We sought which of 12 crystals of space group P-6m2 has a mean nearest-neighbour distance of 2.409 Å, within 0.010 Å, calculating the mean nearest-neighbour distance one candidate at a time with PBE+D3(BJ) in GPAW.

The table below gives the known mean atomic mass for all candidates.

| candidate | mean atomic mass (u) |
|---|---|
| V2SeS3 | 46.17 |
| HfTaW2Se8 | 113.24 |
| WMoS4 | 68.01 |
| Mo2Se3S | 76.81 |
| ReWSe4 | 114.32 |
| WMoN2F2 | 57.63 |
| NbBi2SbBr2 | 132.07 |
| TaW2MoSe8 | 106.36 |
| PtMoSe4 | 101.15 |
| PtWS4 | 84.53 |
| ScNbTe2Se2 | 91.83 |
| V3ReSe4S4 | 65.26 |

The choice among the candidates is guided by earlier results for crystals of space group P-6m2, in which a higher mean atomic mass mostly came with a larger mean nearest-neighbour distance. Calculated first, NbBi2SbBr2 has a mean nearest-neighbour distance of 3.006 Å. The value lies above the target, and the next candidate, WMoN2F2, has a lower mean atomic mass of 57.63 u. It yields 2.136 Å. On a linear estimate, the target should be met at a mean atomic mass near 80.99 u. PtWS4, with a mean atomic mass of 84.53 u, is the nearest of the remaining crystals and gives 2.423 Å. On a linear estimate from the two most recent results, the target corresponds to a mean atomic mass near 83.22 u. The closest remaining candidate is Mo2Se3S, at 76.81 u. Its result is 2.495 Å. The result for Mo2Se3S runs counter to the rule of thumb and lies further from the target, so the mean atomic mass does not settle the matter by itself. With the result above the target, we turned to V3ReSe4S4, whose mean atomic mass of 65.26 u is lower, and found 2.409 Å. The search therefore ends with this crystal, which is the one that was sought.